The aim is to find which of 17 crystals of four elements has an elastic constant C13 of 93.5 GPa, within 8.0 GPa, calculating one candidate at a time with PET-OMAD-S in UPET. From earlier calculations, mean nearest-neighbour distance is already known for each candidate:

```
candidate	mean nearest-neighbour distance (Å)
HfTaWN3 (P3m1)	2.178
YAl2Ga3N6 (P3m1)	1.948
BSbAsP (R3m)	2.138
GaCd2AgSe4 (I-42m)	2.500
CuGe4Te2Se3 (R3m)	2.733
SrAlSnH (P3m1)	2.189
GaB2SbAs2 (P3m1)	2.195
B4Sb2AsP (R3m)	2.070
NaLiHgTe2 (P-4m2)	2.898
MgAl2Se2S2 (I4_1md)	2.460
HfTaVN3 (P3m1)	2.136
CaZnSbF (P4/nmm)	2.536
Al2InSbP2 (P3m1)	2.468
Zn6Te3SeS2 (P-4m2)	2.453
Ba2ScVN4 (P4mm)	2.135
ZnInSbTe (R3m)	2.678
GaInSb2N4 (R3m)	2.104
```

Guiding the choice is a rule from earlier results for crystals of four elements: as mean nearest-neighbour distance rises, elastic constant C13 mostly falls. The first candidate is GaB2SbAs2, with an elastic constant C13 of 44.2 GPa. The value lies below the target. A candidate with a smaller mean nearest-neighbour distance is needed. B4Sb2AsP, at 2.070 Å, gives 57.7 GPa. Since the result is too low, YAl2Ga3N6 is chosen next for its smaller mean nearest-neighbour distance of 1.948 Å, and it gives 89.9 GPa. That matches 93.5 GPa closely enough, so the search stops after three runs.